The pressure at which LuYSi2O7 (C2) attains a specified change in volume per atom

The change in volume per atom of LuYSi2O7 (C2) is to be brought to -2.0 %, within 0.2 %, by adjusting the pressure. All runs use PBEsol in SIESTA. Only the settings 1.5, 3, 4.5 and 6 GPa are accessible to the calculations.

A first calculation is made at 6 GPa, with the result -4.1 %. An extreme setting was used for the first run, and the resulting value fell short of the target. The remaining settings all lie on one side of it. Of these, 4.5 GPa came next and gave -3.1 %. From the last two runs, a linear estimate puts the target at approximately 2.8 GPa. The nearest setting that can be used is 3 GPa, which gives -2.1 %. The target is thereby reached within the tolerance, which ends the search after a total of three runs.